# Selecting one of the crystals of space group P2_1 by its density

The question is which of 10 crystals of space group P2_1 reaches a density of 4.32 g/cm³ to within 0.20 g/cm³. Candidates are calculated one after another with PBE in VASP. Known mean atomic mass of the candidates:

| candidate | mean atomic mass (u) |
|---|---|
| NiGe3 | 69.15 |
| Mg2ZnS3 | 35.03 |
| Na | 22.99 |
| NaLaMnMoO6 | 40.88 |
| CdSe | 95.69 |
| ZrTaO4 | 56.03 |
| BeH2 | 3.68 |
| NbSiN3 | 32.60 |
| Ga2BAs3 | 62.50 |
| LiCl | 21.20 |

Earlier work on crystals of space group P2_1 shows that a higher mean atomic mass is mostly found together with a higher density, and this is used to direct the search. The search starts with LiCl, which gives 1.62 g/cm³. Too low. Moving to a higher mean atomic mass, the search takes ZrTaO4, whose mean atomic mass is 56.03 u, and obtains 8.08 g/cm³. Estimate (straight line through the last two results): mean atomic mass about 35.76 u. Nearest remaining: Mg2ZnS3 (35.03 u). Result: 2.63 g/cm³. A straight line through the last two results puts the target at a mean atomic mass of about 41.54 u. Of the remaining candidates, NaLaMnMoO6 (40.88 u) comes nearest, and it gives 5.87 g/cm³. No crystal was found to meet the target of 4.32 g/cm³. According to the rule governing the search and the values obtained so far, the required mean atomic mass lies between 35.03 u and 40.88 u, and none of the untried candidates lies within that span. Closest recorded value: 5.87 g/cm³, for NaLaMnMoO6.